### Screening crystals that contain tin by Debye temperature

Which of 11 crystals that contain tin has a Debye temperature of 322.02 K, within 10.00 K? We calculated the Debye temperature one candidate at a time with PET-OMat-S in UPET 0.3.1. For each candidate the mean atomic mass was known beforehand, as the table shows.

```
candidate  structure  mean atomic mass (u)
AgSn3          P-6m2                   116
Hf2SiSnO8      I-4m2                    53
InPd2Sn       P4/mmm                   112
NiAuPdSn        P3m1                   120
CuAg2Sn       Pmn2_1                    99
Si5GeSnC3         Cm                    37
VMoSn2O8        Imm2                    43
HfNi4Sn        F-43m                    89
MoSnS4          Cmmm                    57
KSnAs         P6_3mc                    78
NiCu2Sn         Amm2                    76
```

Since crystals that contain tin with a higher mean atomic mass have mostly shown a lower Debye temperature in earlier results, the candidates are chosen with this in mind.

1. A first calculation for CuAg2Sn yields a Debye temperature of 183.32 K.
2. The value is below the target, and the next candidate therefore has a lower mean atomic mass. For NiCu2Sn, with 76 u, the result is 315.67 K.

With this the target of 322.02 K is met within the tolerance, and this crystal is the answer.